The aim here is to find the biaxial strain in the (0001) plane at which GaAlN2 (P3m1) has a minimum direct gap of 2.50 eV, within 0.02 eV. The minimum direct gap was calculated with PBEsol in Quantum ESPRESSO 7.5. The setting can take only the values -2.4, -1.2, 0, +1.2 and +2.4 %, and no other values were available for the calculations.

At -2.4 %, the first calculation yields 2.88 eV.

Because the first run was made at an extreme setting and its value came out too high, the search can move in one direction only. With -1.2 %, the result is 2.86 eV.

This moved toward the target but fell short of it. Going further, to +1.2 %, gives 2.71 eV.

The last step went in the right direction but not far enough, so the next run goes further, to +2.4 %. It gives 2.51 eV.

That result lies within the tolerance, so the search stops after four runs.

All of the runs described in this section are summarized below, in the sequence in which they were performed.

<table>
<tr><th>strain (%)</th><th>minimum direct gap (eV)</th></tr>
<tr><td>-2.4</td><td>2.88</td></tr>
<tr><td>-1.2</td><td>2.86</td></tr>
<tr><td>1.2</td><td>2.71</td></tr>
<tr><td>2.4</td><td>2.51</td></tr>
</table>